### Formation energy among crystals of space group I-4m2

Using r2SCAN+D3(BJ) in VASP, we calculate the formation energy of 9 crystals of space group I-4m2 one by one until we find a formation energy of -0.6006 eV/atom within 0.0100 eV/atom. The table lists the mean atomic mass of the candidates, which is known in advance.

| candidate | mean atomic mass (u) |
|---|---|
| Al3Sb2As | 66.6 |
| Al8Sb4AsP3 | 54.4 |
| Al4GaAs3N2 | 43.0 |
| Al4GaSb2As3 | 64.6 |
| AlIn2P3 | 58.3 |
| Al4GaAs3P2 | 46.4 |
| Al8Sb4As3P | 59.9 |
| Ge2CO2 | 37.9 |
| In3Sb2As | 110.5 |

Earlier results for crystals of space group I-4m2 show that those with a higher mean atomic mass mostly have a higher formation energy. We use this to decide which candidate to try next.

The first calculation, for In3Sb2As, gives -0.2444 eV/atom.

The value exceeds the target, so Al3Sb2As, with a lower mean atomic mass of 66.6 u, comes next and gives -0.3112 eV/atom.

That is too high, so the next candidate has a lower mean atomic mass: Ge2CO2, with 37.9 u. It gives -0.8079 eV/atom.

A straight line through the last two results puts the target at a mean atomic mass of about 49.9 u. Of the crystals left, Al4GaAs3P2 comes nearest (46.4 u), and it gives -0.6015 eV/atom.

So this is the crystal we were looking for.